# Finding the right strain along [010] under uniaxial stress for a chosen minimum direct gap in W4TeSe4S3 (Cm)

At which strain along [010] under uniaxial stress does the minimum direct gap of W4TeSe4S3 (Cm) reach 1.228 eV, give or take 0.008 eV? Calculations with r2SCAN+D3(BJ) in GPAW 26.7.0 can answer that. Results can be obtained for -1.6, -0.8, 0, +0.8 and +1.6 % and nothing in between.

The search opens at 0 %, with a result of 1.293 eV. It is too high so far, but one run alone cannot tell us which way to move. A second run at -1.6 % gives 1.354 eV. A linear estimate from the last two runs points to about +1.70 %. The nearest setting we can use is +1.6 %, and it gives 1.210 eV. With the target caught between 0 % and +1.6 %, +0.8 % is the natural next step. It gives 1.251 eV. The search ends without a match. Settings +0.8 % and +1.6 % sit next to each other and bracket the target of 1.228 eV, but both results miss it by more than the tolerance. Of the two, +1.6 % comes closer, with 1.210 eV. Drawing a straight line between them puts the target at roughly +1.25 %.